Which of 12 crystals of four elements has an effective hole mass of 0.44 mₑ, within 0.05 mₑ? I calculated the effective hole mass for one candidate at a time, using rev-vdW-DF2 in VASP. Before these calculations, the structures were relaxed with PBE+D3(BJ), a different method.

Previous calculations provide the band gap for all candidates, as follows:

| candidate | structure | band gap (eV) |
|---|---|---|
| WMoTeSe3 | Pmn2_1 | 0.7 |
| Nb2SeS3Br4 | Cm | 1.1 |
| HfSn2SeS5 | Cm | 0.4 |
| WMoSe2S2 | Pm | 0.7 |
| ZrPtSe2S2 | P2/m | 0.3 |
| Bi2SCl2O | P-4m2 | 1.2 |
| Nb2Se3SBr4 | Cm | 0.8 |
| W2Mo2SeS7 | Pm | 0.7 |
| Bi2SI2O | P-4m2 | 1.2 |
| ScSbTe2Se | Cm | 0.4 |
| HfPtSe2S2 | P2/m | 0.4 |
| WMo2Se3S3 | Cm | 0.7 |

Earlier results for crystals of four elements show that those with a larger band gap mostly have a larger effective hole mass. I used this to choose the candidates.

1. I started with Bi2SCl2O. Its effective hole mass comes out as 0.74 mₑ.
2. Too high. I moved to a smaller band gap with Nb2SeS3Br4 (1.1 eV), which gives 1.80 mₑ.
3. Contrary to expectation from band gap, the result for Nb2SeS3Br4 lies further from the target. The search continues with another candidate. Since the value is too high, the next choice is ZrPtSe2S2, whose band gap is smaller at 0.3 eV. The result is 0.46 mₑ.

This is the crystal in question. The search is finished after three runs.